**The biaxial strain in the (110) plane required for a target isotopically pure lattice thermal conductivity at 300 K of BAs (zinc blende)**

The isotopically pure lattice thermal conductivity at 300 K of BAs (zinc blende) should reach 1417.65 W/(m K), within 3.00 W/(m K). The biaxial strain in the (110) plane needed for this is found from PBEsol calculations in VASP 6.6.1. Calculations are available only at the following settings: -1, 0, +1 and +2 %.

Starting at 0 %, the value comes out as 1411.76 W/(m K).

The result lies below the target, and one run cannot show which way to move. The run at +2 % gives 1276.82 W/(m K).

The last step led away from the target. At −1 %, on the other side, the value is 1418.04 W/(m K).

The value falls inside the tolerance around the target, 1417.65 W/(m K), and the search ends.